Tuning the density of GeO2 (rutile) by pressure

Task: find the pressure at which the density of GeO2 (rutile) reaches 6.35 g/cm³, within 0.01 g/cm³. Calculations with LDA in Quantum ESPRESSO answer this. The available settings are 0, 2, 4 and 8 GPa, and nothing in between can be run.

The first run, at 4 GPa, gives 6.40 g/cm³. Because pressure raises the density, a value that is too high calls for a move toward 2 GPa. There the result is 6.35 g/cm³. Close enough to 6.35 g/cm³. The search stops after two runs.